Screening of crystals of space group Cmcm by heat capacity at 300 K

The question is which of 12 crystals of space group Cmcm has a heat capacity at 300 K of 19.94 J/(K·mol of atoms), within 0.20 J/(K·mol of atoms). Candidates were calculated one after another with r2SCAN using VASP 6.6.1.

For each candidate, the mean nearest-neighbour distance is known from previous calculations and is shown in the table below.

| candidate | mean nearest-neighbour distance (Å) |
|---|---|
| MgSO4 | 1.56 |
| Sn | 2.83 |
| VGaO4 | 1.75 |
| HfSi | 2.56 |
| CdSO4 | 1.61 |
| Si | 2.34 |
| ScVO4 | 1.77 |
| ZrSi | 2.59 |
| TiSi | 2.46 |
| VInO4 | 1.78 |
| NbSi | 2.50 |
| VAlO4 | 1.74 |

In the search, use was made of the tendency, seen in earlier results for crystals of space group Cmcm, of a larger mean nearest-neighbour distance to go mostly with a higher heat capacity at 300 K.

The search was begun with MgSO4, for which 15.90 J/(K·mol of atoms) was obtained. Too low a result led to the choice of a crystal with a larger mean nearest-neighbour distance, namely Si (2.34 Å), which yielded 19.89 J/(K·mol of atoms). Since the result corresponds to the target of 19.94 J/(K·mol of atoms), this crystal was taken as the one sought.